### Finding the share of Pb replaced by Sn that gives ZnCdPb3Se5 (Cm) the lattice parameter c I want

Which share of Pb replaced by Sn brings the lattice parameter c of ZnCdPb3Se5 (Cm) to 10.5460 Å, within 0.0080 Å, can be answered with PBE calculations in VASP, and that is what was done here. We can run the calculation at 0, 33.3, 66.7 and 100 % and at no other setting.

Starting at 100 %, the calculation yields 10.3787 Å. The first run used the setting at the very end of the range, and its result was too low, so the search continued with the settings on the only side left, beginning with 66.7 %. It gave 10.4128 Å. The change was in the right direction, though not enough of it, so the next run continues to 0 %. The result is 10.5444 Å. The result is within the tolerance, which ends the search after three runs.